### Screening crystals that contain sulfur for a given linear thermal expansion coefficient at 300 K

We searched 15 crystals that contain sulfur for one with a linear thermal expansion coefficient at 300 K of 14.06 ×10⁻⁶/K, to within 0.50 ×10⁻⁶/K. Candidates were calculated one after the other with LDA in Quantum ESPRESSO. Below, the candidates are listed together with their bulk modulus from earlier calculations.

```
candidate     structure  bulk modulus (GPa)
Sr4TeS3           Pm-3m                51.4
Li2S       antifluorite                46.2
Pb4SeS3           Pm-3m                63.9
ZnS         zinc blende                87.5
ScS           rock salt               119.7
SrPb3S4           Pm-3m                64.1
SrS           rock salt                58.6
LaS           rock salt                96.3
YS            rock salt               111.3
Be2TeS            P-4m2                79.2
MgS           rock salt                83.3
BaS           rock salt                51.1
CaS           rock salt                67.9
SrCaS2           P4/mmm                62.5
Ca2SeS           P4/mmm                62.1
```

In earlier results for crystals that contain sulfur, the bulk modulus and the linear thermal expansion coefficient at 300 K mostly move in opposite directions, so that a higher bulk modulus goes with a smaller linear thermal expansion coefficient at 300 K. We use this to pick candidates.

For the first candidate, SrPb3S4, the calculation yields a linear thermal expansion coefficient at 300 K of 17.09 ×10⁻⁶/K. The value lies above the target. A crystal with a higher bulk modulus is therefore next: MgS, whose bulk modulus is 83.3 GPa. It gives 14.29 ×10⁻⁶/K. That matches the target of 14.06 ×10⁻⁶/K, so this is the crystal sought, found after two runs.